The density of states near the Fermi level was to come to 1.012 states/eV per atom, within 0.020 states/eV per atom, for one of 9 crystals of space group P3m1. The candidates were calculated singly with PBEsol in Quantum ESPRESSO.

For each candidate the volume per atom was known from earlier calculations, as listed in the following table.

| candidate | volume per atom (Å³) |
|---|---|
| HfTiC2 | 13.281 |
| MnHgSe2 | 26.538 |
| ZnPbPN | 18.793 |
| Ga3InSb3As | 28.440 |
| Ga3PN2 | 13.955 |
| Ga3As2N | 18.742 |
| AlCuPt | 13.761 |
| IrPbAsP | 23.729 |
| CoRu | 11.975 |

For crystals of space group P3m1, a larger volume per atom had mostly gone with a lower density of states near the Fermi level in earlier results, and this was used to decide which candidate to try. The search began with IrPbAsP, which gave 0.470 states/eV per atom. The value was below the target. A smaller volume per atom was needed, and HfTiC2, at 13.281 Å³, gave 0.104 states/eV per atom. With HfTiC2, the result moved away from the target despite its volume per atom. The rule of thumb did not hold here, and the search went on. Since the value fell short of the target, CoRu, with its smaller volume per atom of 11.975 Å³, was taken next, giving 1.010 states/eV per atom. This was the crystal that was sought, and the search stopped after three runs.